# Searching among crystals of space group R-3m for a given shear modulus

One at a time, candidates from 14 crystals of space group R-3m are calculated with PET-OMat-S in UPET 0.3.1, until one shows a shear modulus of 24 GPa within 6 GPa. Earlier calculations give the mean nearest-neighbour distance of each candidate, as listed below.

| candidate | mean nearest-neighbour distance (Å) |
|---|---|
| Mn4GeTe5 | 2.91 |
| YSc2Al2N5 | 2.19 |
| V7Fe6 | 2.38 |
| PtSnO2 | 2.08 |
| K2Pb3Bi | 3.52 |
| TiCdN2 | 2.19 |
| ScVC2 | 2.15 |
| ZrNiSi4 | 2.40 |
| ZrTaC2 | 2.27 |
| NiIr3Si8 | 2.43 |
| Al8Ge5B | 2.48 |
| Ta2CrC2 | 2.13 |
| Al2Co5Pt | 2.43 |
| K4CuAs2 | 2.93 |

Earlier results for crystals of space group R-3m show that those with a larger mean nearest-neighbour distance mostly have a lower shear modulus. This guides the choice of the next candidate.

Starting with YSc2Al2N5, the shear modulus comes out at 118 GPa.

The result is above the target. The next candidate, Mn4GeTe5, has a larger mean nearest-neighbour distance of 2.91 Å and gives 25 GPa.

That matches the target of 24 GPa, and the search stops with this crystal.